Finding the biaxial strain in the (111) plane that gives Si (diamond) a target in-plane stress

The goal is the biaxial strain in the (111) plane that brings the in-plane stress of Si (diamond) to 2.4 GPa, within 0.5 GPa. We calculate with PBEsol in VASP 6.6.1. For this question, the data set offers runs at -2.4, -1.2, +1.2 and +2.4 % and nowhere else.

The first run, at +2.4 %, gives 4.8 GPa. The value so far is too high. Since more stretching needs more tensile stress, the search moves to -1.2 %, which gives -2.7 GPa. The last two runs, joined by a straight line, point to about +1.2 %. The closest available setting, +1.2 %, gives 2.5 GPa. That matches the target of 2.4 GPa within the tolerance, and the search ends after three runs.